### Screening crystals that contain tantalum for a target Young's modulus

Among 11 crystals that contain tantalum, one with a Young's modulus of 60.49 GPa, within 7.00 GPa, was sought. Candidates were calculated one after another with PET-MAD-S 1.6, using UPET 0.3.1. The formation energy of each candidate, known from earlier calculations, was as follows.

| candidate | structure | formation energy (eV/atom) |
|---|---|---|
| ZrTaSi2 | Pmc2_1 | −0.718 |
| Ti2Ta2NbVSi12 | C2 | −0.492 |
| ZrTa3C2 | C2/m | −0.688 |
| TaMo2 | P-3m1 | −0.102 |
| Ti2TaNbN4 | Cmmm | −1.547 |
| TaNb | P4/nmm | −0.002 |
| Zr3Ta5Si8 | Pm | −0.669 |
| TaMo3C4 | Pm-3m | −0.098 |
| ZrTa4W3C8 | R3m | −0.412 |
| Zr4Ta3N7 | C2/m | −1.541 |
| TiTaNbAl5 | P4/mmm | −0.348 |

The choice of candidates followed earlier results for crystals that contain tantalum, in which a higher formation energy mostly came with a lower Young's modulus.

First, ZrTa3C2 was taken, giving a Young's modulus of 272.28 GPa. Since the value exceeded the target, the next candidate was TaNb, with a higher formation energy of −0.002 eV/atom. Its result was 64.65 GPa. This crystal matched the target of 60.49 GPa, and the search was ended after two runs.